The search seeks, among 17 crystals that contain boron, one with a band gap of 6.3 eV to within 0.3 eV, calculating each candidate in turn with PBE0@PBE in GPAW 26.7.0. Before these calculations, the structures were relaxed with PBE.

Each candidate's mean atomic mass, known in advance, is given below.

| candidate | structure | mean atomic mass (u) |
|---|---|---|
| Ga2B3P2N3 | Cm | 27.6 |
| Mg2B2O5 | P-1 | 16.7 |
| Al2GaBN4 | Aem2 | 23.8 |
| AlB2AsP2 | P3m1 | 30.9 |
| AlB2N3 | I-4m2 | 15.1 |
| ZrAlAg2BO6 | R3m | 40.1 |
| AlB7N8 | Cm | 13.4 |
| BaBPF10 | P-62m | 28.4 |
| Na7LiB4O10 | P1 | 16.9 |
| GaB3As4 | P-43m | 50.2 |
| Al2In3BN6 | P31m | 41.1 |
| PbBPF10 | P-62m | 33.8 |
| B3SbAsP | P3m1 | 43.3 |
| BN | zinc blende | 12.4 |
| Al2GaBN4 | P3m1 | 23.8 |
| Ga3BAs4 | P-43m | 65.0 |
| Al2GaB3P3N3 | P31m | 24.3 |

The choice is guided by earlier results for crystals that contain boron, in which the band gap is mostly smaller where the mean atomic mass is higher.

B3SbAsP is taken first and gives 1.8 eV. Too low, so the search turns to a lower mean atomic mass, choosing Na7LiB4O10 (16.9 u), which gives 6.1 eV. It is thus the crystal sought, found after two runs.